I used Stillinger-Weber in LAMMPS to find which of 15 crystals of four elements reaches a mean nearest-neighbour distance of 2.587 Å. The tolerance was 0.006 Å, and each run covered one candidate.

Each candidate's mean atomic mass is already available. I list them below.

```
candidate           mean atomic mass (u)
Zn6Te3Se2S (P3m1)                   80.4
Cd12TeSe2S9 (P31m)                  80.1
Zn3Cd2Te3Se2 (R3m)                  96.2
Zn3TeSeS (Imm2)                     72.5
ZnCd7Te4S4 (R3m)                    93.2
Zn2CdHgSe4 (R3m)                    95.0
ZnCd3Se2S2 (Pmm2)                   78.1
Cd6TeSe2S3 (Cm)                     88.0
CdHg2Te2S (P3m1)                   133.5
Cd7HgTe2S6 (P3m1)                   89.7
ZnCd2Hg2S5 (Cm)                     85.2
Cd6TeSe3S2 (P31m)                   91.9
Cd5HgSeS5 (P3m1)                    83.5
Zn2Cd9HgS12 (Cm)                    72.0
Zn5HgTe5Se (P3m1)                  103.7
```

Among crystals of four elements, a higher mean atomic mass mostly goes with a larger mean nearest-neighbour distance. That is what earlier results show. It guided my choice here.

1. The first candidate is Cd6TeSe2S3. Its mean nearest-neighbour distance comes out as 2.568 Å.
2. The value is too low. Next came ZnCd7Te4S4, with a higher mean atomic mass of 93.2 u. That gives 2.582 Å.

With 2.582 Å, ZnCd7Te4S4 is within the tolerance. The search ended after two runs.